For a set of 9 crystals of space group Pmmm, a candidate with a volume per atom of 12.348 Å³, within 0.100 Å³, was sought. The calculations were performed with SevenNet and SevenNet-l3i5+D3(BJ), one candidate at a time. The following table gives the known mean atomic mass for each candidate.

```
candidate   mean atomic mass (u)
RbHf2AlSO5                    58
Mg3HgF8                       35
BaZrHfPbO6                    71
Mg3CdF8                       28
BaSrZrHfO6                    59
Mg3ZnF8                       24
KZr2AlO6                      34
SrCaTiMnO6                    33
Si3SnO8                       28
```

Earlier results for crystals of space group Pmmm show that those with a higher mean atomic mass mostly have a larger volume per atom. This trend was used to guide the choice of candidates. The search was started with BaZrHfPbO6, giving 14.655 Å³. Since the value exceeded the target, RbHf2AlSO5, with a lower mean atomic mass of 58 u, was calculated next, yielding 16.267 Å³. The value for RbHf2AlSO5 runs against the assumed trend and lies further from the target, which shows that more than the mean atomic mass is involved. Further candidates were considered. A crystal with a lower mean atomic mass was required, since the result was too high. For Mg3CdF8, with 28 u, the calculation yielded 12.349 Å³. This crystal matches the target of 12.348 Å³ within the tolerance and was accordingly taken as the result of the search.